At which thickness of a film with (10-10) faces does the ionisation energy of CdS (wurtzite) equal 5.892 eV, within 0.001 eV? PBE calculations in VASP are used to answer this. All structures used here had previously been relaxed with PBEsol. Runs are available at 3.6, 7.2, 10.7 and 14.3 Å and at no intermediate or further settings.

The first run, at 7.2 Å, gives 5.890 eV.
The value is below the target, and the direction of change is not yet known, so a second run is done at 10.7 Å, giving 5.892 eV.
Since this is close enough to 5.892 eV, the search is complete.